Bulk modulus screening of crystals of two elements against a target value

Which of 13 crystals of two elements has a bulk modulus of 131 GPa, within 7 GPa? To answer this, candidates are calculated one after another using RPBE in SIESTA 5.4.2. The candidates and their formation energy, as obtained in earlier calculations, are tabulated below.

| candidate | formation energy (eV/atom) |
|---|---|
| Al2Ni (Immm) | -0.40 |
| CoAg (WC type) | 0.46 |
| Hf2Co (antifluorite) | -0.03 |
| AgAu (P4/mmm) | -0.06 |
| ZrC (rock salt) | -0.95 |
| GaAs (NiAs type) | -0.01 |
| CaHg5 (P6/mmm) | -0.15 |
| Al2O3 (R-3c) | -2.82 |
| GaAs (wurtzite) | -0.37 |
| AlSb (zinc blende) | -0.22 |
| Al2Co (I4/mmm) | -0.41 |
| AgAu3 (Cu3Au type) | -0.05 |
| MgCd3 (P-6m2) | -0.03 |

The choice is guided by earlier results for crystals of two elements, in which a higher formation energy usually accompanies a lower bulk modulus.

A first calculation, for GaAs (wurtzite), returns 56 GPa. Since the result is below the target, ZrC is chosen next for its lower formation energy of -0.95 eV/atom. Its result is 215 GPa. Linear estimate from the last two results: formation energy about -0.64 eV/atom. Closest remaining candidate: Al2Co, at -0.41 eV/atom. Result: 143 GPa. Drawing a straight line through the two latest results gives a formation energy of about -0.32 eV/atom. Al2Ni, with -0.40 eV/atom, is the nearest of those remaining and gives 131 GPa. This crystal is therefore the one being looked for.